**Strain along [0001] under uniaxial stress as a control on the volume per atom of In2CoNiBi2 (R3m)**

At which strain along [0001] under uniaxial stress would the volume per atom of In2CoNiBi2 (R3m) come to 22.22 Å³, within 0.01 Å³? We answered this with PET-OMat-S runs in UPET 0.3.1. The available runs covered 0, +0.75, +1.5 and +2.25 % and no other settings.

At +0.75 %, the first result was 22.12 Å³. Because stretching a crystal usually gives it more volume, and the value so far was too low, we moved to +1.5 %. It gave 22.17 Å³.

A straight line through the last two runs reached the target at about +2.25 %. The nearest available setting was +2.25 %, which gave 22.22 Å³. This met the target of 22.22 Å³ within the tolerance after three runs in total.